The search covers 11 crystals of space group P4/mmm, looking for a band gap of 0.87 eV within 0.08 eV. I calculated the band gap for one candidate at a time, with AM05 in VASP.

Earlier calculations give the mean nearest-neighbour distance for every candidate, listed here:

```
candidate  mean nearest-neighbour distance (Å)
TiTaSn2O6                                 2.12
MgIn                                      3.14
TiSnPb2O6                                 2.13
Ba2HfTiO6                                 2.18
NbGaPb2O6                                 2.11
NbInPb2O6                                 2.15
Ba2SnPbO6                                 2.25
Al2NiRu                                   2.53
NbAlPb2O6                                 2.08
LaScAl2O6                                 2.00
FePt3                                     2.71
```

For crystals of space group P4/mmm, earlier results suggest a trend: the mean nearest-neighbour distance and the band gap tend to move in opposite directions, so those with a larger mean nearest-neighbour distance mostly have a smaller band gap. This guides which one to pick. Starting with TiSnPb2O6, the calculated band gap is 1.79 eV. The result is above the target. I therefore moved to a crystal with a larger mean nearest-neighbour distance, namely Al2NiRu (2.53 Å), which gives 0.00 eV. A straight line through the last two results puts the target at a mean nearest-neighbour distance of about 2.34 Å. Of the crystals left, Ba2SnPbO6 comes nearest (2.25 Å), and it gives 0.00 eV. That is too low, so the next candidate should have a smaller mean nearest-neighbour distance: NbInPb2O6, with a mean nearest-neighbour distance of 2.15 Å. It gives 0.94 eV. That is close enough to 0.87 eV, so the search stops with this crystal.